Among 14 crystals that contain oxygen, the aim is an effective electron mass of 0.70 mₑ within 0.06 mₑ. Candidates are calculated one after another with PBE+D3 in CP2K.

Earlier calculations give the following values of minimum direct gap for the candidates.

\begin{tabular}{lr}
\hline
candidate & minimum direct gap (eV) \\
\hline
SrBiSbO6 (P312) & 1.649 \\
Li2AlGaO4 (C2/m) & 4.876 \\
Ge2N2O (Imm2) & 3.045 \\
BaGeO3 (R32) & 0.939 \\
LiBrO3 (R3m) & 3.207 \\
SnSiO4 (F-43m) & 2.697 \\
LiNO3 (R-3c) & 3.361 \\
AlGaIn2O6 (R3) & 2.041 \\
Mg4SiSnO8 (F-43m) & 3.134 \\
GeO2 (Fddd) & 3.033 \\
PbO (Pbcm) & 2.084 \\
CuCNO (R3m) & 1.886 \\
Si2GeSnO8 (P3) & 3.312 \\
LiAs2HO6 (R32) & 0.445 \\
\hline
\end{tabular}

Among crystals that contain oxygen, a larger minimum direct gap has mostly gone with a larger effective electron mass in earlier results, and the search uses this as a guide.

1. First comes SrBiSbO6, whose effective electron mass comes out as 0.41 mₑ.
2. Since the result is too low, the next candidate has a larger minimum direct gap. CuCNO, with 1.886 eV, gives 0.70 mₑ.

Since the result falls within the tolerance of the target, this crystal is the answer and the search ends.